## Picking a crystal by its band gap from crystals that contain barium

Which of 10 crystals that contain barium has a band gap of 0.9 eV, within 0.1 eV? The band gap is calculated with LDA in the unnamed plane-wave code, one candidate at a time.

The candidates and their known mean atomic mass:

| candidate | structure | mean atomic mass (u) |
|---|---|---|
| BaF2 | fluorite | 58 |
| Ba3N | P6_3/mcm | 106 |
| BaTiO3 | C222_1 | 47 |
| BaCu2S2 | Pnma | 66 |
| BaC2 | I4/mmm | 54 |
| Ba2TiO4 | P4/mmm | 55 |
| BaSeO | I4mm | 77 |
| BaRu2As2 | I4/mmm | 98 |
| BaScO2F | P4/mmm | 47 |
| BaSi2 | P-3m1 | 64 |

Earlier results for crystals that contain barium show that those with a higher mean atomic mass mostly have a smaller band gap. This guides the choice of candidates.

Starting with BaF2, the band gap comes out at 6.8 eV. Since that is too high, Ba3N, with a higher mean atomic mass of 106 u, is next. Result: 0.0 eV. From the last two results, a linear estimate puts the target near a mean atomic mass of 100 u. The next candidate is therefore BaRu2As2, with 98 u. It gives 0.0 eV. Since that is too low, BaSeO, with a lower mean atomic mass of 77 u, is next. Result: 0.9 eV. The crystal fits the target 0.9 eV. The search is finished.